For TiNiSi (half-Heusler), the mean nearest-neighbour distance should come to 2.331 Å, within 0.002 Å, and the task is to find the thickness of a film with (110) faces that does this. Calculations are made with SevenNet-l3i5 in SevenNet. Runs are possible only at the following settings: 3.9, 5.9, 7.8 and 9.8 Å.

I start at 7.8 Å, which gives 2.355 Å.

That is higher than wanted. A second run at 9.8 Å, to find the direction, gives 2.364 Å.

That moved away from the target. Going the other way, to 3.9 Å, gives 2.331 Å.

That is close enough to the target of 2.331 Å, and the search stops after three runs.